For CaPd2 (cubic Laves), the density is to be brought to 7.895 g/cm³, within 0.040 g/cm³, by choosing the pressure. Calculations with r2SCAN in GPAW at different settings settle the question. Calculations are available only at 0, 4, 8 and 12 GPa, so the answer has to be chosen from among these settings.

The first run, at 0 GPa, gives 7.401 g/cm³. The result up to now is too low. It is known that pressure raises the density, so the setting should be changed in that sense, and we therefore try 8 GPa, obtaining 7.897 g/cm³. Since this lies within the tolerance of the target value, we stop here, having made two runs in total.